Search among 13 crystals with the spinel structure for a volume per atom of 14.9 Å³, tolerance 0.2 Å³. Each candidate run separately with PBE+U in VASP.

Mean atomic mass for all candidates, known beforehand:

```json
[
  {"candidate": "MnIn2O4", "mean atomic mass (u)": 49.80},
  {"candidate": "CoNi2O4", "mean atomic mass (u)": 34.33},
  {"candidate": "MgCo2O4", "mean atomic mass (u)": 29.45},
  {"candidate": "CdCo2O4", "mean atomic mass (u)": 42.04},
  {"candidate": "VHg2O4", "mean atomic mass (u)": 73.73},
  {"candidate": "MnGa2O4", "mean atomic mass (u)": 36.91},
  {"candidate": "Cr2CuO4", "mean atomic mass (u)": 33.08},
  {"candidate": "BeNi2O4", "mean atomic mass (u)": 27.20},
  {"candidate": "MnTl2O4", "mean atomic mass (u)": 75.38},
  {"candidate": "Cr2CdO4", "mean atomic mass (u)": 40.06},
  {"candidate": "MnPt2O4", "mean atomic mass (u)": 72.73},
  {"candidate": "MnAl2O4", "mean atomic mass (u)": 24.70},
  {"candidate": "GeNi2O4", "mean atomic mass (u)": 36.29}
]
```

We pick using a trend seen before in crystals with the spinel structure. Those with a higher mean atomic mass mostly have a larger volume per atom. The trend is not assumed beyond crystals with the spinel structure. Run 1 is CdCo2O4. Its volume per atom comes out at 10.7 Å³. This is below the target, so a crystal with a higher mean atomic mass is next: MnTl2O4, with 75.38 u. It gives 15.1 Å³. That matches the target of 14.9 Å³. This is the crystal we looked for.